I looked for the thickness of a film with (110) faces at which BeSe (zinc blende) has an ionisation energy of 6.03 eV, allowing 0.02 eV either way, and used PBEsol in GPAW 26.7.0 for every run. The available settings are 3.6, 5.4, 7.3 and 9.1 Å. No runs are possible between or beyond these values.

At 3.6 Å, the first run gave 6.31 eV. The first run, made at the limit of the available settings, produced a value that was too high. All remaining candidates therefore lay on one side of it, and of these I took 5.4 Å, which gave 6.08 eV. Since the last step helped but fell short, I moved on to 7.3 Å, which gave 6.02 eV. Since this lies within the tolerance, no further runs were needed. The search took three runs in total.